## Searching crystals that contain scandium for a crystal with a given volume per atom

This report follows a search among 10 crystals that contain scandium. The target is a volume per atom of 24.0 Å³ within 0.6 Å³, and we calculate each candidate with PBE in VASP 6.6.1.

For every candidate, the mean atomic mass is known in advance. The table lists it.

```
candidate         mean atomic mass (u)
ScB2N3 (P-3m1)                   18.10
Sc4InSb (F-43m)                  69.40
ScAsS (P1)                       50.65
ScTa2 (P6/mmm)                  135.62
ScAl5 (P4/mmm)                   29.98
Sc4BP3 (I4/mmm)                  35.44
Sc6As (P6/mmm)                   49.24
Sc2As3Se3 (Cmmm)                 68.95
ScAl2N3 (P-3m1)                  23.49
ScAl2As3 (P-62m)                 53.95
```

The choice follows a trend from earlier results for crystals that contain scandium: where the mean atomic mass is higher, the volume per atom is mostly larger.

Our first calculation, for Sc6As, yields a volume per atom of 22.7 Å³. The result is too low, so we move to a crystal with a higher mean atomic mass: ScAl2As3, with 53.95 u. It gives 19.6 Å³. For ScAl2As3, the value moves the wrong way despite its mean atomic mass. So mean atomic mass is not the only factor, and the search continues. We are below the target and move to a higher mean atomic mass: Sc4InSb, at 69.40 u, yields 24.1 Å³. The result identifies this crystal as the one sought, which completes the search.